At which strain along [001] under uniaxial stress does the mean nearest-neighbour distance of Ni5Pt (Pmmm) reach 2.461 Å, within 0.003 Å? Calculations with MEAM in LAMMPS are used to find it. The available settings are -3, -2, -1 and 0 %, and runs at any other setting are not possible.

At 0 %, the result is 2.494 Å. Because stretching a crystal usually moves its atoms apart, a value that is too high calls for a move toward −1 %. That run gives 2.477 Å. A straight line through the last two runs reaches the target at about −1.9 %. The nearest available setting is −2 %, which gives 2.459 Å. This matches the target within tolerance. Three runs in total.